**Finding the biaxial strain in the (001) plane that gives TiAl (P4/mmm) a chosen basal-plane product of resistivity and mean free path**

At which biaxial strain in the (001) plane does the basal-plane product of resistivity and mean free path of TiAl (P4/mmm) come to 8.16 ×10⁻¹⁶ Ω m²? The tolerance is 0.03 ×10⁻¹⁶ Ω m². To answer this, I ran optB88-vdW calculations in VASP. Results can be computed for -3, -1.5, 0, +1.5 and +3 %, but not for any other setting.

The first run, at +3 %, gives 8.30 ×10⁻¹⁶ Ω m². A value above the target at the end of the range leaves only one direction open. The run with +1.5 % comes next and gives 8.27 ×10⁻¹⁶ Ω m². The last two runs define a straight line. This line reaches the target at roughly -4.0 %. The run at the nearest setting, -3 %, gives 7.80 ×10⁻¹⁶ Ω m². A linear estimate from the last two runs puts the target near +0.4 %. The closest setting I can use is 0 %. The result there is 8.17 ×10⁻¹⁶ Ω m². This result is within the tolerance of the target. The search ends here.